**Finding the biaxial strain in the (10-10) plane that gives GaInO3 (R3c) a chosen mean nearest-neighbour distance**

The question is at which biaxial strain in the (10-10) plane the mean nearest-neighbour distance of GaInO3 (R3c) reaches 1.9824 Å. A tolerance of 0.0007 Å is allowed. Calculations with PBEsol in VASP answer it. Only the following settings can be computed: -1, 0, +1 and +2 %.

First run: at 0 %, the value is 1.9796 Å. The value so far is too low. We know that stretching a crystal usually moves its atoms apart. The next setting is therefore +2 %. It gives 1.9847 Å. From the last two runs, a straight line gives about +1.1 %. We take +1 %, the nearest setting. It returns 1.9825 Å. This is within the tolerance. The search ends.